Among 11 crystals that contain arsenic, one with a minimum optical phonon frequency of 31.9 cm⁻¹, within 5.0 cm⁻¹, is sought. Candidates are calculated one at a time with PBEsol in VASP. The table gives the known mean atomic mass of each candidate.

```
candidate,structure,mean atomic mass (u)
Al2BSbAs2,I-4m2,56.06
K4BeAs2,R-3m,45.04
Al5SbAs4,R3m,55.64
AlBiAsP,P3m1,85.46
Ga4Sb3As,Amm2,89.89
AlIn2As2N,I-4m2,70.08
NaLiAsPN4,I-4,23.98
In3AsPN,Imm2,77.39
Al4AsN3,P-43m,28.11
Al2GaAs3,I-4m2,58.08
Ca3Ag3AsP2,P-6,64.52
```

For crystals that contain arsenic, earlier results show that a higher mean atomic mass mostly goes with a lower minimum optical phonon frequency, and this guides the choice. First, AlIn2As2N is calculated, giving 60.1 cm⁻¹. Since the result is too high, In3AsPN is taken next, with its higher mean atomic mass of 77.39 u. It gives 45.5 cm⁻¹. A straight line through the two latest results suggests a mean atomic mass near 84.20 u. The remaining crystal closest to it is AlBiAsP (85.46 u), with a result of 35.1 cm⁻¹. With this value inside the tolerance, the search is complete after three runs.